**Finding the pressure that gives GeSb2Te3Se (Imm2) the lattice parameter b we want**

The question here is simple: which pressure gives GeSb2Te3Se (Imm2) a lattice parameter b of 6.0599 Å, to within 0.0080 Å? We answer it step by step with PBE calculations in SIESTA 5.4.2. Runs are possible at 0, 1, 2 and 3 GPa, and at no other settings in between or beyond these.

At 2 GPa, the first run comes out at 6.0409 Å. So far the value is too low. Since pressure usually shortens the lattice parameters, the next setting to try is 0 GPa, which gives 6.1267 Å.

With the target bracketed by 0 GPa and 2 GPa, the next setting is 1 GPa, which gives 6.0809 Å. Neither 1 GPa nor 2 GPa gives a result within the tolerance, even though the target of 6.0599 Å lies between them and they are adjacent settings. The closest result is 6.0409 Å, from 2 GPa. If we join the two results with a straight line, the target is reached at about 1.5 GPa.

The table below lists every run described above, in the order in which they were carried out.

| pressure (GPa) | b (Å) |
|---|---|
| 2 | 6.0409 |
| 0 | 6.1267 |
| 1 | 6.0809 |